### Finding the biaxial strain in the (0001) plane that gives Si5P6O25 (R-3) the volume per atom we want

At what biaxial strain in the (0001) plane does the volume per atom of Si5P6O25 (R-3) reach 12.698 Å³, to within 0.040 Å³? In this example we answer that question with PET-OMat-S calculations in UPET 0.3.1. Each calculation has to use one of the settings listed here: 0, +1.2, +2.4 and +3.6 %.

We begin at 0 %, which gives 12.401 Å³. With the value currently too low, we can use the fact that stretching a crystal usually gives it more volume. This points us to +1.2 %, which gives 12.609 Å³. We moved in the right direction, but not by enough. The next run is further on, at +2.4 %, and gives 12.806 Å³. So no available setting is close enough. The target of 12.698 Å³ lies between the results of the neighbouring settings +1.2 % and +2.4 %, both outside the tolerance. We report +1.2 % as the closest, with 12.609 Å³, and note that a straight line between the two results reaches the target at about +1.7 %.